# Finding a target surface energy among films with (11-20) faces that contain oxygen

This entry searches 16 films with (11-20) faces that contain oxygen for a surface energy of 1.0 J/m², within 0.1 J/m². Each candidate is calculated in turn with r2SCAN+D3(BJ)-ATM in the unnamed code.

For each candidate, the mean nearest-neighbour distance is known from earlier calculations. The values follow.

| candidate | crystal structure | film | mean nearest-neighbour distance (Å) |
|---|---|---|---|
| MgZnO2(11-20) | R-3m | 4.5 Å | 2.04 |
| MgSnO3(11-20) | R-3 | 8.0 Å | 2.00 |
| KSrCO3F(11-20) | P-6m2 | 10.5 Å | 1.82 |
| Y2O3(11-20) | P-3m1 | 7.3 Å | 2.17 |
| CuScO2(11-20) | R-3m | 8.0 Å | 1.87 |
| MgZn2O3(11-20) | P3m1 | 6.5 Å | 1.90 |
| RbBrO3(11-20) | R3m | 9.2 Å | 1.92 |
| AlGaCu2O4(11-20) | P-3m1 | 7.4 Å | 1.84 |
| LaAlO3(11-20) | R-3c | 10.7 Å | 1.97 |
| Li2TaNbO6(11-20) | R-3 | 5.2 Å | 1.86 |
| LaYO3(11-20) | P-3m1 | 3.8 Å | 2.17 |
| KBrO3(11-20) | R3m | 8.9 Å | 1.89 |
| Sc6TeO12(11-20) | R-3 | 9.2 Å | 1.96 |
| LiTaO3(11-20) | R3c | 10.4 Å | 1.89 |
| SrTa2O6(11-20) | P-31m | 5.3 Å | 1.94 |
| KCaCO3F(11-20) | P-6m2 | 12.9 Å | 1.76 |

Earlier results for films with (11-20) faces that contain oxygen show that a larger mean nearest-neighbour distance mostly goes with a higher surface energy. This guides the choice of candidates. First candidate: RbBrO3(11-20), with a surface energy of 0.3 J/m². Below the target. The search turns to MgSnO3(11-20), whose mean nearest-neighbour distance is 2.00 Å, a larger value. Its result is 1.9 J/m². A linear estimate from the last two results gives a mean nearest-neighbour distance of about 1.96 Å. The closest remaining candidate is Sc6TeO12(11-20), at 1.96 Å. The result is 1.6 J/m². The result is above the target. The next candidate should have a smaller mean nearest-neighbour distance. SrTa2O6(11-20), at 1.94 Å, gives 1.0 J/m². This crystal is the match. The search took four runs.